The formation energy across crystals that contain gallium and the search for a target value

Among 12 crystals that contain gallium, we look for a formation energy of -0.2965 eV/atom, within 0.0400 eV/atom, and run PET-OMAD-S+D3(BJ) in UPET on one candidate at a time. Earlier calculations give the volume per atom of each candidate, as the table lists.

```
candidate     structure  volume per atom (Å³)
Al2Ga4P3N3         C222                  14.7
Ga5InN6            P3m1                  11.8
ScGaN2           Pmn2_1                  12.3
Ga4In2AsP5           Cm                  21.6
YAl2GaN4          P-42m                  12.2
GaN            wurtzite                  11.2
Ga4As2PN           Ama2                  18.1
Al5GaP4N2            Cm                  16.2
Sc2GaN3          I4/mmm                  10.4
ScGaP2             P3m1                  22.0
GaAs        zinc blende                  22.0
GaIn2As3           Imm2                  25.5
```

Earlier results for crystals that contain gallium show that those with a larger volume per atom mostly have a higher formation energy. This guides the choice of candidates.

Our first calculation, on GaN, returns -0.6826 eV/atom. The value falls short, so we move to Al5GaP4N2, with a larger volume per atom of 16.2 Å³. It returns -0.5876 eV/atom. Too low. The next candidate, Ga4As2PN, has a larger volume per atom (18.1 Å³) and yields -0.2998 eV/atom. The search therefore ends with this crystal after three runs.